## GaIn3Se3S (single layer): finding the biaxial strain in its plane that gives a wanted mean nearest-neighbour distance

We looked for the biaxial strain in its plane at which the mean nearest-neighbour distance of GaIn3Se3S (single layer) comes to 2.490 Å, allowing a tolerance of 0.002 Å. Each run used LDA in VASP 6.6.1. Calculations are available only at the following settings: -2.4, -1.2, 0, +1.2 and +2.4 %.

At 0 %, the starting point, the result is 2.498 Å. The value so far is too high. Since stretching a crystal usually moves its atoms apart, the next setting to try is -1.2 %, which gives 2.489 Å.

This is within the tolerance of the target, so the search stops here after two runs. By interpolation between the runs, the value would equal 2.490 Å at roughly -1.07 %.